**Screening of crystals that contain copper for a set maximum atomic spin moment**

The aim is to find, among 9 crystals that contain copper, one with a maximum atomic spin moment of 1.855 μB, within 0.008 μB. Candidates are calculated one at a time with RPBE in GPAW 26.7.0. All calculations start from structures relaxed with PBE.

The table below lists the density of states near the Fermi level of each candidate, taken from earlier calculations.

| candidate | DOS within 0.2 eV of the Fermi level (states/eV per atom) |
|---|---|
| CoCu2Pt (Cmmm) | 1.059 |
| Co3Cu (P-6m2) | 1.024 |
| AlCo2Cu (P3m1) | 0.827 |
| Co2Cu (C2/m) | 0.844 |
| CuRh (CsCl type) | 1.265 |
| Co5Cu (P-3m1) | 1.033 |
| Co2CuAg (P3m1) | 0.558 |
| Fe2Co3Cu3 (P-4m2) | 0.682 |
| InCo2Cu (P3m1) | 0.806 |

Among crystals that contain copper, a higher density of states near the Fermi level has mostly gone with a smaller maximum atomic spin moment in earlier results. The search uses this as a guide.

1. First, Co5Cu is calculated, giving 1.735 μB.
2. Too low. Next comes Co3Cu, whose density of states near the Fermi level is lower at 1.024 states/eV per atom, and it gives 1.680 μB.
3. Against the rule of thumb, Co3Cu lies further from the target, which shows that density of states near the Fermi level alone does not decide. The search continues. Co2Cu follows, as its density of states near the Fermi level of 0.844 states/eV per atom is lower and the last result was too low. The result is 1.655 μB.
4. Contrary to the rule of thumb, the value for Co2Cu is further from the target, so more than density of states near the Fermi level matters. The search proceeds. Since the result is too low, InCo2Cu is chosen for its lower density of states near the Fermi level (0.806 states/eV per atom). It gives 1.855 μB.

With the target of 1.855 μB met within the tolerance, this crystal is the one that was looked for.